Selecting a crystal by band gap from among crystals that contain indium

Which of the 10 crystals that contain indium has a band gap of 2.7 eV, to within 0.1 eV? The band gap is calculated for one candidate at a time with PBE in Quantum ESPRESSO. The geometries used here were obtained from an earlier relaxation with PBEsol. The mean atomic mass of each candidate is already known and is listed below.

| candidate | mean atomic mass (u) |
|---|---|
| ScInO3 (cubic perovskite) | 42 |
| AlIn2As3 (P3m1) | 80 |
| GaIn2Sb3 (I-4m2) | 111 |
| Sc4In3N7 (Cm) | 44 |
| LaIn2N3 (P-3m1) | 68 |
| AlIn3O6 (Cm) | 47 |
| Zr2InAuO6 (Pmm2) | 59 |
| InCuSe2 (P-4m2) | 84 |
| GaIn4Sb3As2 (Cm) | 104 |
| MgAlInO4 (Imma) | 33 |

The choice of candidate is guided by earlier results for crystals that contain indium: in these, the mean atomic mass and band gap mostly move in opposite directions, so a higher mean atomic mass points to a smaller band gap.

1. For the first candidate, Sc4In3N7, the result is 1.6 eV.
2. The result lies below the target. We therefore move to a lower mean atomic mass and try MgAlInO4 (33 u), which gives 2.7 eV.

The search stops at MgAlInO4, which gives 2.7 eV and so meets the target of 2.7 eV after two runs.